Which of 11 crystals of space group C2 has a mean nearest-neighbour distance of 2.6150 Å, within 0.0300 Å? To answer this, the candidates are calculated one at a time with r2SCAN in VASP. The table lists each candidate with its mean atomic mass, which is already known.

```
candidate    mean atomic mass (u)
Zr6TiGeO16                     38
SiS2                           31
LaTa2AlSe8                     97
Ti4AlSi4Ge3                    46
K2Hg3Ge2S8                     72
Nb3AsP2                        69
Nb4As3N                        76
In4SbAsP2                      90
ZnAlInTe2S2                    75
Si4GeSnO12                     28
HfTiSi2Ge2                     71
```

Earlier work on crystals of space group C2 gives a rule. A higher mean atomic mass mostly means a larger mean nearest-neighbour distance. The search follows this rule. The first calculation is for Ti4AlSi4Ge3. Its mean nearest-neighbour distance is 2.5747 Å. This falls short of the target. The next crystal, Nb3AsP2, has a higher mean atomic mass of 69 u. Its result is 2.5434 Å. Against the rule of thumb, Nb3AsP2 moved the result away from the target. So the mean atomic mass is only a rough guide. The search goes on. Since the value is below the target, I choose ZnAlInTe2S2, whose mean atomic mass is higher at 75 u. Its result is 2.4178 Å. This is further from the target than before, although the rule of thumb said otherwise. The case of ZnAlInTe2S2 shows that the mean atomic mass is not all that counts. The search goes on. Since the value is too low, In4SbAsP2 is tried next for its higher mean atomic mass of 90 u. It gives 2.6158 Å. This is the crystal that was looked for. The search ends here.